The search covers 8 crystals that contain hafnium, with the aim of finding a band gap of 4.479 eV (tolerance 0.200 eV). Candidates were calculated one after another with LDA in SIESTA. Prior to these calculations, the crystal structures were relaxed with PBEsol.

The mean atomic mass of each candidate, known beforehand, is listed below.

| candidate | structure | mean atomic mass (u) |
|---|---|---|
| ZrHf3O8 | P-42m | 62.89 |
| HfSiO4 | P2 | 45.10 |
| HfNi | Cmcm | 118.59 |
| HfCl2 | fluorite | 83.13 |
| ZrHf3O8 | C2/c | 62.89 |
| HfWO5 | I4mm | 63.19 |
| HfCoNiSi2 | I-4m2 | 70.46 |
| HfSnO3 | P4mm | 69.04 |

Among crystals that contain hafnium, a higher mean atomic mass has mostly gone with a smaller band gap in earlier results, and the selection was made accordingly.

1. Starting with HfSnO3, the band gap comes out as 1.333 eV.
2. The result is too low. The next candidate, HfSiO4, has a lower mean atomic mass (45.10 u) and gives 4.530 eV.

The target is met by HfSiO4, which gives 4.530 eV. The search took two runs.